To find which of 11 crystals that contain copper has a longitudinal speed of sound of 3.609 km/s, within 0.100 km/s, we run PBEsol calculations in Quantum ESPRESSO 7.5 on one candidate at a time.

For guidance we use the mean atomic mass, which is known for all candidates:

```
candidate,mean atomic mass (u)
YCu2Pb (Heusler),105.8
Cu6AuPd (Fm-3m),85.6
Cu2Pt (Immm),107.4
NbAlCu2 (Heusler),61.7
Al3NiCu2 (P-3m1),44.5
GaInCu2O4 (R-3m),47.0
CuAuSn2 (P-3m1),124.5
YCuO3 (cubic perovskite),40.1
Ti2GaCu (P4/mmm),57.3
CoCu (P4/nmm),61.2
Mg3CuO4 (Pm-3m),25.1
```

We can use a trend from earlier results: in crystals that contain copper, a higher mean atomic mass usually comes with a lower longitudinal speed of sound. Starting with CoCu, we get a longitudinal speed of sound of 5.700 km/s. That is too high, so the next crystal should have a higher mean atomic mass: Cu2Pt, with 107.4 u. It gives 4.559 km/s. Too high. We pick a crystal with a higher mean atomic mass, CuAuSn2 (124.5 u), and get 3.648 km/s. This crystal meets the target within the tolerance, and the search ends after three runs.